Using PET-OMAD-S in UPET 0.3.1, we search 11 crystals of three elements for one with a bulk modulus of 118.3 GPa, allowing a deviation of 10.0 GPa. Candidates are calculated one at a time. The volume per atom of each candidate is known from earlier calculations and is listed below.

| candidate | volume per atom (Å³) |
|---|---|
| VWN2 (Imm2) | 9.27 |
| K4Cl3F (Pm-3m) | 28.21 |
| HfTaCu2 (P-6m2) | 15.81 |
| Li2CuP (P6_3/mmc) | 13.12 |
| Ti3NbH8 (Pm-3m) | 7.16 |
| HfAlC2 (P4/mmm) | 11.25 |
| Mg6HgTe7 (R3m) | 33.52 |
| KNbO3 (R3m) | 12.87 |
| TaW3C4 (Pm-3m) | 10.44 |
| HfWS4 (Imma) | 18.93 |
| KNa3O2 (Pn-3m) | 16.28 |

We can narrow the search with a trend seen in earlier results for crystals of three elements: those with a larger volume per atom mostly have a lower bulk modulus. For Li2CuP, the first candidate, the calculated bulk modulus is 62.1 GPa. The value falls short of the target, so we go to a smaller volume per atom. For TaW3C4 (volume per atom 10.44 Å³), the result is 352.5 GPa. The linear estimate from the last two results is a volume per atom of about 12.60 Å³. The closest remaining candidate is KNbO3, with 12.87 Å³, and it yields 123.2 GPa. That is close enough to 118.3 GPa, and the search among the crystals is complete.